The aim is to find, among 11 crystals that contain mercury, one with an effective electron mass of 0.05 mₑ, within 0.01 mₑ. Candidates are calculated one after the other with PBE in GPAW 26.7.0. Structural relaxation was done in advance, with r2SCAN. From earlier calculations, the band gap is known for each candidate. The values are:

\begin{tabular}{lrr}
\hline
candidate & structure & band gap (eV) \\
\hline
Al2Hg3S6 & R3 & 1.143 \\
ZnCd9Hg2S12 & Cm & 0.886 \\
Zn2Cd3HgS6 & Cm & 0.937 \\
CsHgF3 & cubic perovskite & 0.833 \\
Zn2Cd3HgTe6 & Cm & 0.427 \\
Zn2Cd9HgS12 & Cm & 1.071 \\
Mg4HgTe5 & I-4 & 1.601 \\
Be4HgTe5 & I-4 & 1.976 \\
Zn2Cd3HgSe6 & Cm & 0.367 \\
Li2HgSiTe4 & I-42m & 0.895 \\
Ga2HgS4 & Ama2 & 0.663 \\
\hline
\end{tabular}

For crystals that contain mercury, earlier results link a larger band gap to a larger effective electron mass in most cases. Candidates are chosen with this in mind.

For Al2Hg3S6, the first candidate, the effective electron mass is 0.20 mₑ. The result exceeds the target. Next comes ZnCd9Hg2S12, whose band gap is smaller at 0.886 eV. Result: 0.11 mₑ. Fitting a straight line to the last two points places the target near a band gap of 0.715 eV. Ga2HgS4, with 0.663 eV, is nearest among those left and yields 0.22 mₑ. The result for Ga2HgS4 moved away from the target, against the rule of thumb. The band gap alone does not decide the outcome. The search continues. Since the value is above the target, the search moves to a smaller band gap. Zn2Cd3HgSe6, at 0.367 eV, yields 0.05 mₑ. The crystal meets the criterion, so no further candidate is needed. Total: four runs.